The aim is a crystal among 13 crystals of space group P-6m2 whose density is 5.5 g/cm³, within 0.4 g/cm³. The density is obtained with MACE-MPA-0 in MACE 0.3.16 for one candidate after another. The table lists the known mean atomic mass of every candidate.

\begin{tabular}{lr}
\hline
candidate & mean atomic mass (u) \\
\hline
MnZnSe2 & 70 \\
TaCrMo2N4 & 60 \\
GaNi3Bi & 91 \\
NiPtRu6 & 108 \\
Ga2InCuO4 & 48 \\
Ba2Ti2Te3Se3 & 99 \\
Sc2PdSnO6 & 41 \\
IrRu7 & 112 \\
Al6CoNi & 35 \\
NiCu2Se3 & 70 \\
Mg14CdSb & 36 \\
CdAu2Pt2Ge & 162 \\
Co4NiGe & 61 \\
\hline
\end{tabular}

For crystals of space group P-6m2, earlier results link the mean atomic mass to the density: where the mean atomic mass is higher, the density is mostly higher. The choice of candidates follows this. First, Al6CoNi is calculated: 4.1 g/cm³. Too low, so the search moves to a higher mean atomic mass. Ga2InCuO4, with 48 u, gives 6.4 g/cm³. The last two results, joined by a straight line, point to a mean atomic mass of about 43 u. Sc2PdSnO6, at 41 u, is the closest left and gives 5.3 g/cm³. This crystal satisfies the target, and no further candidates are needed.